### Tuning the density of states near the Fermi level of AlGa (R-3m) through the share of Ga replaced by Tl

The aim is to find the share of Ga replaced by Tl at which the density of states near the Fermi level of AlGa (R-3m) reaches 0.469 states/eV per atom, within 0.001 states/eV per atom. Calculations with PBEsol in GPAW with local orbitals are used to answer this. The choice is limited to 0, 25, 50, 75 and 100 %, because runs were possible only at these settings.

A first run at 25 % results in 0.415 states/eV per atom.
Too low so far, and with only one run the direction is not known. A second run at 75 % gives 0.466 states/eV per atom.
This moved toward the target without reaching it, so we go further to 100 %, which gives 0.469 states/eV per atom.
This is within the tolerance, so the search ended after three runs.